This section searches 10 crystals that contain tellurium for one whose volume per atom is 25.460 Å³, within 0.400 Å³. Each candidate is calculated separately with SevenNet-0 in SevenNet.

For each candidate, the mean atomic mass is known in advance. The values are:

| candidate | structure | mean atomic mass (u) |
|---|---|---|
| ZnCdTeSe | P3m1 | 96.09 |
| CsTaTe3 | P6_3/mmc | 139.33 |
| MgZn2CdTe4 | Cm | 97.23 |
| RbTe2O6 | Fd-3m | 48.52 |
| Ca3MgTe8 | R-3 | 97.11 |
| Nb3Te4 | P6_3/m | 112.73 |
| Zn3BeTe4 | P3m1 | 89.44 |
| Cs2TeBrF6 | Fm-3m | 58.73 |
| Mg6TeSeS4 | P3m1 | 40.05 |
| Cd2Pb3Te4Se | Cm | 143.58 |

The choice was guided by a trend found in earlier results for crystals that contain tellurium: where the mean atomic mass is higher, the volume per atom is mostly larger as well. Starting with Zn3BeTe4, the calculated value is 27.836 Å³. The value exceeds the target. The next candidate therefore has a lower mean atomic mass: Cs2TeBrF6, at 58.73 u, which gives 25.701 Å³. This crystal is therefore the one sought.